We determine the biaxial strain in the (0001) plane at which CoIrRu (P3m1) attains a density of 15.8 g/cm³ to within 0.1 g/cm³, using PBEsol in VASP. The accessible settings are restricted to -2.25, -1.5, -0.75 and 0 %.

We start at -0.75 % and obtain 15.5 g/cm³. -1.5 % is chosen next because the value is too low and stretching a crystal usually lowers its density. This run gives 15.6 g/cm³. The last step went in the right direction but not far enough, so -2.25 % is next. It gives 15.8 g/cm³. This value falls inside the tolerance, which concludes the search.